This report covers a search among 14 crystals that contain selenium for a maximum zone-centre phonon frequency without LO shift of 335.3 cm⁻¹ within 20.0 cm⁻¹. Each candidate is calculated separately with LDA in VASP 6.6.1. Earlier calculations give the following values of volume per atom for the candidates.

| candidate | structure | volume per atom (Å³) |
|---|---|---|
| Pb2SeS | P4/mmm | 26.406 |
| MoTeSe | P-6m2 | 21.645 |
| Zn3CdSe3S | R3m | 22.214 |
| BaSe | rock salt | 34.592 |
| HfSe2 | P4_2/nmc | 22.402 |
| Sb4Te5Se | C2/m | 30.018 |
| CuBSe2 | P3m1 | 16.649 |
| AlCd2AuSe4 | I-42m | 25.259 |
| SrWSeO2 | P4/mmm | 16.218 |
| Cd2SeS | P3m1 | 25.700 |
| K2Se3 | Cmc2_1 | 27.336 |
| InAgSe2 | P-4m2 | 26.450 |
| HfSe2 | CdI2 type | 23.308 |
| Cd2Sn2Se3S | R3m | 23.120 |

Earlier results for crystals that contain selenium show that those with a larger volume per atom mostly have a lower maximum zone-centre phonon frequency without LO shift. This guides the choice of candidates. CuBSe2 is calculated first and gives 666.0 cm⁻¹. The result is too high. InAgSe2, with a larger volume per atom (26.450 Å³), follows and gives 207.6 cm⁻¹. A straight line through the two latest points meets the target near a volume per atom of 23.720 Å³, so HfSe2 (CdI2 type) (23.308 Å³) is chosen. Result: 219.0 cm⁻¹. Since the result is below target, MoTeSe is chosen for its smaller volume per atom of 21.645 Å³. It gives 342.0 cm⁻¹. This crystal meets the target, and no further candidates need to be checked.